Which of 13 crystals of space group I-42d has a Debye temperature of 385.4 K, within 20.0 K? Candidates are calculated one at a time with PBEsol in VASP 6.6.1. Earlier calculations provide the mean nearest-neighbour distance for all candidates, as listed below.

\begin{tabular}{lr}
\hline
candidate & mean nearest-neighbour distance (Å) \\
\hline
Cd2TeS & 2.6067 \\
MgTiN2 & 1.9629 \\
GeO2 & 1.7539 \\
CO2 & 1.3956 \\
ZnSnAs2 & 2.4953 \\
CdSiAs2 & 2.4349 \\
CdSiSb2 & 2.6428 \\
MgCdTe2 & 2.7927 \\
CaSiN2 & 1.9210 \\
Mg2ZrO4 & 1.9680 \\
SiO2 & 1.6206 \\
GaAlSb2 & 2.6549 \\
MgGeP2 & 2.3803 \\
\hline
\end{tabular}

The choice was guided by earlier results for crystals of space group I-42d, in which a larger mean nearest-neighbour distance mostly comes with a lower Debye temperature. The search begins with CaSiN2, which gives 700.2 K. The value exceeds the target. Next is CdSiAs2, whose mean nearest-neighbour distance is larger, at 2.4349 Å. The result is 291.4 K. From the last two results, a linear estimate gives roughly 2.3167 Å for the mean nearest-neighbour distance. The candidate left that comes nearest is MgGeP2 (2.3803 Å). It gives 377.4 K. The search ends here, as this crystal fits the target. In total, three runs were made.